# Controlling the volume per atom of ScAlMgO4 (R3m) with the biaxial strain in the (0001) plane: a worked exercise

Exercise: find the biaxial strain in the (0001) plane for which the volume per atom of ScAlMgO4 (R3m) equals 10.96 Å³ to within 0.01 Å³. We use PBEsol, as implemented in SIESTA. Only the settings 0, +0.5, +1 and +1.5 % are available for the calculations.

The first run is at 0 %. It gives 10.84 Å³. The value so far is too low. We know that stretching a crystal usually gives it more volume. This tells us which side to search. The next setting is +0.5 %, and it gives 10.90 Å³. A straight line through the last two runs reaches the target at about +1.00 %. The nearest available setting is +1 %. It gives 10.96 Å³. That is close enough to 10.96 Å³. No further run is needed.

The table that follows repeats each run described above. The runs are given in the order in which they were made.

\begin{tabular}{lr}
\hline
strain (\%) & volume per atom (Å³) \\
\hline
0 & 10.84 \\
0.5 & 10.90 \\
1 & 10.96 \\
\hline
\end{tabular}